Identification of a crystal with a specified formation energy among crystals that contain vanadium

It is asked which of 16 crystals that contain vanadium has a formation energy of -0.6056 eV/atom, within 0.0400 eV/atom. The formation energy is calculated with r2SCAN in GPAW for one candidate at a time. For each candidate, the mean nearest-neighbour distance has already been calculated. The values are given below.

| candidate | mean nearest-neighbour distance (Å) |
|---|---|
| YVNi2Sn2 (R3m) | 2.4849 |
| V3Ir (Pm-3n) | 2.4566 |
| ZrV2 (cubic Laves) | 2.7520 |
| V2SiP2S2 (P-6m2) | 2.3370 |
| HfVW2Si4 (Pmm2) | 2.5491 |
| TiVGe4 (F222) | 2.5884 |
| TaNb3VN5 (Cm) | 2.1642 |
| TiVSi2 (Immm) | 2.5307 |
| HfV4C3 (P6_3/mmc) | 2.1548 |
| TaVC (P-3m1) | 2.1138 |
| HfVCN (R3m) | 2.1570 |
| TaVSiC (R3m) | 2.2219 |
| HfVIr6 (Fm-3m) | 2.7449 |
| V4FeS8 (F-43m) | 2.3043 |
| VPt2 (Immm) | 2.6966 |
| Ta3VC4 (Pm-3m) | 2.2043 |

For crystals that contain vanadium, a larger mean nearest-neighbour distance has mostly been found to go with a higher formation energy in earlier results, and the choice of the next candidate is guided accordingly.

The calculation is first performed for YVNi2Sn2, yielding a formation energy of -0.4460 eV/atom. This result is too high, so a crystal with a smaller mean nearest-neighbour distance is taken next: V2SiP2S2, with a mean nearest-neighbour distance of 2.3370 Å. It gives -0.3865 eV/atom. For V2SiP2S2, the result departs from the target instead of approaching it. The mean nearest-neighbour distance therefore cannot be the sole guide, and the search goes on. To lower the result, a crystal with a smaller mean nearest-neighbour distance is required, and TaVSiC, with 2.2219 Å, is selected. It gives -0.4139 eV/atom. A crystal with a smaller mean nearest-neighbour distance is needed because the last value is too high. The choice falls on TaVC (mean nearest-neighbour distance 2.1138 Å), which gives -0.5980 eV/atom. This crystal meets the target of -0.6056 eV/atom within the tolerance and is thus the one that was sought. The search required four runs.